This section searches 11 films that contain zinc for an electron affinity of 4.3 eV, with a tolerance of 0.1 eV. The electron affinity is calculated for each candidate in turn, with PW91 in GPAW. All structures used here had previously been relaxed with PBEsol.

The table below lists the band gap of every candidate, taken from earlier calculations.

| candidate | crystal structure | film | band gap (eV) |
|---|---|---|---|
| MgZn2SnO4(010) | – | 11 Å, Sn at the surface | 2.12 |
| MgZnO2(010) | – | 11 Å, Mg at the surface | 1.74 |
| ZnCd2Te3(11-20) | P3m1 | 4.5 Å | 2.34 |
| Zn6Te5Se(100) | C2 | 19.1 Å | 1.52 |
| ZnP2(001) | P4_12_12 | 9.2 Å | 1.43 |
| ZnHgSeS(11-20) | R3m | 6.1 Å | 1.36 |
| Zn2Si2Sb2AsP(11-20) | – | 8 Å, P at the surface | 0.39 |
| ZnHgSe2(11-20) | P3m1 | 8.3 Å | 1.29 |
| Zn2TeSe(11-20) | P3m1 | 6.2 Å | 2.22 |
| MgZnNF(11-20) | P-6m2 | 3.5 Å | 2.48 |
| MgZn2CdO4(010) | – | 11 Å, Cd at the surface | 0.68 |

In earlier results for films that contain zinc, band gap and electron affinity have mostly moved in opposite directions, a larger band gap going with a smaller electron affinity. This helps decide which candidate to try.

The first candidate is Zn2TeSe(11-20), with an electron affinity of 3.4 eV.

That is too low, so a crystal with a smaller band gap comes next: ZnHgSe2(11-20), whose band gap is 1.29 eV. It gives 4.4 eV.

With this result the target is met, and the search among the crystals is complete.